Using GPAW with r2SCAN, the density of states near the Fermi level is calculated for candidates from 8 crystals that contain lutetium, one at a time, until one reaches 0.272 states/eV per atom within 0.007 states/eV per atom. The crystal structures were relaxed beforehand with PBE, a different method from the one used for the values here.

The mean atomic mass is already known for every candidate and is listed below.

| candidate | structure | mean atomic mass (u) |
|---|---|---|
| SrLuAl4Ge4 | P2/m | 66.10 |
| LuInAu2 | Heusler | 170.93 |
| LuGa5Co | P4/mmm | 83.22 |
| LuAg2 | I4/mmm | 130.24 |
| LuInAg2 | Heusler | 126.38 |
| CaLuAl4Ge4 | P2/m | 61.35 |
| BaLuAl4Ge4 | P2/m | 71.07 |
| LuZnAlPd | F-43m | 93.44 |

Previous results show a tendency, within crystals that contain lutetium, for a higher mean atomic mass to go with a higher density of states near the Fermi level. This informs the order in which candidates are examined. The search starts with BaLuAl4Ge4, which gives 0.212 states/eV per atom. This is too low, so a crystal with a higher mean atomic mass comes next: LuZnAlPd, whose mean atomic mass is 93.44 u. It gives 0.377 states/eV per atom. A straight line through the two most recent results gives an estimated mean atomic mass of 79.20 u for the target. LuGa5Co, whose mean atomic mass of 83.22 u is the nearest available, gives 0.268 states/eV per atom. This crystal is therefore the one being looked for.